For TaAlRu2 (Heusler), the pressure is varied until the maximum zone-centre phonon frequency without LO shift reaches 328 cm⁻¹ within 2 cm⁻¹, with each run calculated by PET-OMat-S in UPET. The choice is limited to 0, 5, 10 and 15 GPa, because runs were possible only at these settings.

Starting at 5 GPa gives a value of 307 cm⁻¹. This lies below the target. To find out which way to go, a second run is made at 0 GPa, and it gives 294 cm⁻¹. The last two runs give a linear estimate of about 13.1 GPa. The nearest setting to this is 15 GPa, where the result is 329 cm⁻¹. This meets the target within the tolerance, which ended the search.

All of these runs are collected in the following table in the order they were carried out.

| pressure (GPa) | max. phonon at Γ, no LO shift (cm⁻¹) |
|---|---|
| 5 | 307 |
| 0 | 294 |
| 15 | 329 |